Volume per atom of ZrHf3C4 (Cmmm) as a function of strain along [100] under uniaxial stress

This search looks for the strain along [100] under uniaxial stress at which the volume per atom of ZrHf3C4 (Cmmm) comes to 12.89 Å³, to within 0.02 Å³. PET-MAD-S 1.6 calculations, run in UPET 0.3.1. We can compute at -1.5, 0, +1.5 and +3 %, and at no setting in between.

Starting at 0 %: 12.66 Å³. As stretching a crystal usually gives it more volume, a value that is too low calls for a step toward +3 %. That run gives 12.89 Å³. This result is close enough to 12.89 Å³, and the search ends.